# Tuning the change in volume per atom of GaGe2SbTe5 (P3m1) by pressure

The pressure at which the change in volume per atom of GaGe2SbTe5 (P3m1) equals −5.840 % within 0.300 % is sought. Calculations are carried out with rev-vdW-DF2 in Quantum ESPRESSO. Calculations can be performed only at 1, 2, 3 and 4 GPa.

The search is started at 1 GPa, where −2.405 % is found. Because the first run was placed at the end of the available range and its value was too high, the search is restricted to the settings on one side. The next run uses 2 GPa, and −4.306 % is obtained. A straight line through the last two runs reaches the target at about 2.8 GPa. The nearest available setting, 3 GPa, is used next and gives −5.996 %. With this result inside the tolerance, the search is complete after three runs.

All runs described above are listed in the table below in the order in which they were carried out.

```
pressure (GPa)  change in volume (%)
1                             −2.405
2                             −4.306
3                             −5.996
```